### Ti2CdPb (Pmmm): adjusting biaxial strain in the (001) plane to reach a chosen mean nearest-neighbour distance

This search fixes the biaxial strain in the (001) plane for which Ti2CdPb (Pmmm) reaches a mean nearest-neighbour distance of 2.914 Å, give or take 0.001 Å. Calculations: PBEsol, VASP. The setup allows runs at -1.5, -0.75, 0, +0.75 and +1.5 % and at no other settings.

The run at 0 % gives 2.933 Å. That is too high, and one run does not show which way to go. A second run at −0.75 % gives 2.938 Å. Wrong direction. The next run at +0.75 %, on the opposite side, gives 2.925 Å. Drawing a straight line through the last two points puts the target near +2.02 %. At +1.5 %, the nearest option, we obtain 2.913 Å. That lies close enough to 2.914 Å, and the search ends after four runs.